For GeSnO4 (Cmmm), the aim is to find the strain along [100] under uniaxial stress at which the mean nearest-neighbour distance comes to 1.9515 Å, within 0.0020 Å, using PBEsol calculations in VASP. Only the settings 0, +1.5, +3 and +4.5 % were available for the runs.

At 0 %, the first run yields 1.9289 Å. It is known that stretching a crystal usually moves its atoms apart. With the present value too low, the next run therefore uses +3 %, which yields 1.9528 Å. Reaching 1.9528 Å at +3 %, the run meets the target of 1.9515 Å. The search took two runs.